### On the choice of pressure for a given lattice parameter c of K3NaCr2O8 (P-3m1)

At what pressure does K3NaCr2O8 (P-3m1) attain a lattice parameter c of 7.43 Å, to within 0.02 Å? Calculations with PET-OMat-S in UPET are used to answer this. Calculations are available only at the following settings: 0, 1.5, 3, 4.5 and 6 GPa.

The first run, at 0 GPa, gives 7.63 Å. So far the value is too high. It is known that pressure usually shortens the lattice parameters. The search therefore moves to 1.5 GPa, and the result is 7.52 Å. A linear estimate from the last two runs places the target near 2.7 GPa. The closest setting available is 3 GPa, which yields 7.44 Å. With this result inside the tolerance, the search is complete after three runs.